This section searches for the pressure that brings the lattice parameter a of Ni (fcc) to 3.4484 Å, within 0.0030 Å. All runs use PBEsol in Quantum ESPRESSO. Only the settings 0, 3, 6 and 12 GPa are open to us for calculations.

We begin with a run at 0 GPa, which gives 3.4628 Å. The current value is too high, and pressure usually shortens the lattice parameters. The next setting is therefore 3 GPa. It returns 3.4469 Å. The result falls within the tolerance, so no further run is needed. If we interpolate between the runs, we find that exactly 3.4484 Å lies at about 2.72 GPa.